Screening crystals that contain nickel for a given density

Which of 8 crystals that contain nickel has a density of 6.488 g/cm³, within 0.200 g/cm³? We compute the density one candidate at a time with MACE-MPA-0 in MACE 0.3.16. The mean atomic mass is already known for all candidates:

| candidate | mean atomic mass (u) |
|---|---|
| CoNiSiGe (P2_1) | 54.59 |
| CoNiRu2 (P3m1) | 79.94 |
| In2Ni3S2 (R-3m) | 67.12 |
| Al2Ni (P-62m) | 37.55 |
| In3NiAg (P3m1) | 102.20 |
| MnNi (WC type) | 56.82 |
| NiPtGe2 (P2_1/m) | 99.76 |
| Al12NiAgRh2 (I4/mmm) | 43.51 |

Among crystals that contain nickel, a higher mean atomic mass has mostly gone with a higher density in earlier results. The choice follows this. Starting with CoNiRu2, the density comes out as 10.507 g/cm³. Since the value is too high, we pick Al2Ni with its lower mean atomic mass (37.55 u) and obtain 4.682 g/cm³. By a straight line through the last two results, the target lies at a mean atomic mass of about 50.69 u. The closest remaining crystal, CoNiSiGe (54.59 u), gives 7.721 g/cm³. From a straight line through the last two points, the mean atomic mass should be near 47.68 u. We choose Al12NiAgRh2, with 43.51 u, and obtain 4.694 g/cm³. The search ends without a match. The results so far and the search rule put the wanted mean atomic mass between 43.51 u and 54.59 u, and no untried candidate falls in that range. The closest result was that of CoNiSiGe, at 7.721 g/cm³.